In this part we want to find the biaxial strain in the plane normal to [001] at which the volume per atom of Ru (hcp) reaches 12.91 Å³, within 0.03 Å³. To answer this we ran calculations with r2SCAN in the unnamed code. The runs were limited to -3, -2.5, -2, -1.5, -1, -0.5 and 0 %, so no other settings were available to us.

We started at −1.5 % and got 13.21 Å³.

Since stretching a crystal usually gives it more volume and our value was too high, it made sense to try −2.5 % next. That run gave 13.01 Å³.

Drawing a straight line through the last two results puts the target near −3.00 %, so we ran the closest available setting, −3 %, and got 12.91 Å³.

This meets the target of 12.91 Å³ within the tolerance, which ends the search.